We require a crystal, from 12 crystals of space group Cm that contain tellurium, whose band gap is 0.359 eV (tolerance 0.030 eV). Each candidate is calculated in turn with VASP 6.6.1 at the PBE level.

Values of formation energy from earlier calculations are available for all candidates and are given here.

| candidate | formation energy (eV/atom) |
|---|---|
| SnPb4Te2Se3 | -0.4686 |
| Zn4Cd4Te7S | -0.4547 |
| Li4SiGeTe6 | -0.5240 |
| MgCd5Te5Se | -0.5549 |
| ZnCdHgTe3 | -0.3535 |
| GeSnSb2Te5 | -0.1101 |
| Ge2Bi2Te4S | -0.1152 |
| Bi2Sb2Te5Se | -0.1994 |
| TiWSnTe6 | -0.2370 |
| ZnCd6Te6Se | -0.4762 |
| Li2CuTeS3I | -0.5774 |
| Mg2Cd3HgTe6 | -0.5426 |

Among crystals of space group Cm that contain tellurium, a higher formation energy has generally gone with a smaller band gap in earlier results, and the search is steered accordingly.

1. We began with Mg2Cd3HgTe6, which gives 0.776 eV.
2. Since the value is too high, the search moves to a higher formation energy and takes ZnCdHgTe3 (-0.3535 eV/atom), which yields 0.152 eV.
3. From the last two results, a linear estimate puts the target at a formation energy of roughly -0.4162 eV/atom. Among those left, Zn4Cd4Te7S is nearest with -0.4547 eV/atom. It yielded 0.469 eV.

Search closed after three runs. On the results to date and the rule used to guide the search, the required crystal should have a formation energy between -0.4547 eV/atom and -0.3535 eV/atom. None of the candidates not yet tried falls within that range. The nearest result was that of Zn4Cd4Te7S, at 0.469 eV.